Screening of crystals of space group P2_1/m for a given minimum direct gap

Among 8 crystals of space group P2_1/m, we searched for one with a minimum direct gap of 1.1 eV to within 0.2 eV. Each candidate was calculated in turn with r2SCAN+D3(BJ)-ATM as implemented in the unnamed code. For all candidates, the mean atomic mass is known in advance, as listed below.

```
candidate	mean atomic mass (u)
TaNbO5	50.6
ZrS3	46.9
La2Si2O7	40.5
SnH9C3Cl	14.2
BiSbS3	85.4
SiH9C3Cl	7.8
SnH9C3Br	17.4
SnH9C3I	20.8
```

In earlier results for crystals of space group P2_1/m, crystals whose mean atomic mass is higher mostly have a smaller minimum direct gap. We rely on this trend when selecting candidates.

We started with TaNbO5, which gave 3.4 eV.

With the result above the target, we turned to BiSbS3, whose mean atomic mass of 85.4 u is higher. It yielded 1.0 eV.

It is therefore the crystal that was looked for. The search required two runs.